This memo sets out a search for the biaxial strain in the (001) plane giving Yb2Ti2O7 (Fd-3m) a band gap of 2.255 eV within 0.030 eV, using PBEsol calculations in VASP 6.6.1. For this study, calculations are possible at 0, +1.5, +3 and +4.5 % and at no other setting.

A first calculation at 0 % yields 2.596 eV. Because the first setting was at the edge of the range and its value was too high, the remaining settings all lie in one direction. +1.5 % follows and returns 2.425 eV. A straight line through the last two runs suggests +3.0 %. The nearest setting that can be used is +3 %, giving 2.235 eV. That lies within tolerance, and no further runs are needed.